### A target work function among films that contain oxygen

This section looks for a crystal among 11 films that contain oxygen whose work function is 4.637 eV, give or take 0.090 eV. Candidates are calculated one by one with PBE in the unnamed plane-wave code.

Each candidate's mean nearest-neighbour distance has been calculated before, and the values are gathered here.

```json
[
  {"candidate": "Ba6Pd5Pb4O15(100)", "crystal structure": "–", "film": "10 Å, Pb at the surface", "mean nearest-neighbour distance (Å)": 2.20},
  {"candidate": "Ca3Cu2Cl2O4(101)", "crystal structure": "I4/mmm", "film": "11.4 Å", "mean nearest-neighbour distance (Å)": 2.22},
  {"candidate": "Ta2NbO6(10-10)", "crystal structure": "P-3m1", "film": "9.4 Å", "mean nearest-neighbour distance (Å)": 2.00},
  {"candidate": "TiNbO4(100)", "crystal structure": "P-42_1m", "film": "7.2 Å", "mean nearest-neighbour distance (Å)": 1.91},
  {"candidate": "TiCoO3(0001)", "crystal structure": "R-3", "film": "4.7 Å", "mean nearest-neighbour distance (Å)": 1.86},
  {"candidate": "Ba4Sr8As6O3(100)", "crystal structure": "–", "film": "7 Å, Ba at the surface", "mean nearest-neighbour distance (Å)": 2.76},
  {"candidate": "Ru3W3S2O10(100)", "crystal structure": "–", "film": "10 Å, S at the surface", "mean nearest-neighbour distance (Å)": 1.98},
  {"candidate": "TiVO4(010)", "crystal structure": "Pmn2_1", "film": "7.4 Å", "mean nearest-neighbour distance (Å)": 1.82},
  {"candidate": "Li2TiCoO4(010)", "crystal structure": "C2/m", "film": "7.4 Å", "mean nearest-neighbour distance (Å)": 1.93},
  {"candidate": "Ba6Sr4Pd5O15(100)", "crystal structure": "–", "film": "10 Å, Sr at the surface", "mean nearest-neighbour distance (Å)": 2.20},
  {"candidate": "Ba6Ca4Pd5O15(100)", "crystal structure": "–", "film": "10 Å, Ca at the surface", "mean nearest-neighbour distance (Å)": 2.19}
]
```

Earlier results for films that contain oxygen show that those with a larger mean nearest-neighbour distance mostly have a smaller work function, which helps guide the choice here.

1. The search opens with Ba6Pd5Pb4O15(100), and its work function is 4.014 eV.
2. The value falls short, so we move to Ta2NbO6(10-10), with a smaller mean nearest-neighbour distance of 2.00 Å, and obtain 4.222 eV.
3. Too low, so a smaller mean nearest-neighbour distance is called for. The next choice is TiCoO3(0001), at 1.86 Å, and it yields 5.316 eV.
4. A linear estimate from the last two results points to a mean nearest-neighbour distance near 1.95 Å. The nearest remaining candidate is Li2TiCoO4(010), at 1.93 Å, which yields 4.419 eV.
5. From a linear estimate based on the last two results, the target lies at a mean nearest-neighbour distance of about 1.91 Å. Among those left, TiNbO4(100) is nearest (1.91 Å) and gives 4.533 eV.

Where does this leave the search? Judging by the results and the rule used to choose candidates, the wanted mean nearest-neighbour distance lies between 1.86 Å and 1.91 Å. None of the remaining candidates sits in that window, so the search ends after five runs. The best we found was 4.533 eV for TiNbO4(100).